The question here is which thickness of a hydrogen-capped film with (001) faces brings the ionisation energy of Si (diamond) to 4.77 eV, with a tolerance of 0.04 eV. The runs were done with PBE in GPAW 26.7.0. The structures used here come from an earlier relaxation with PBEsol. The set of possible settings is limited to 4.1, 9.5, 14.9 and 20.4 Å.

Starting at 14.9 Å, we get 4.84 eV. Too high so far, and with one point the direction is unknown. The run at 4.1 Å gives 5.57 eV. The result moved further from the target. Going the other way, to 20.4 Å, gives 4.75 eV. This result is close enough to 4.77 eV, so we stop here.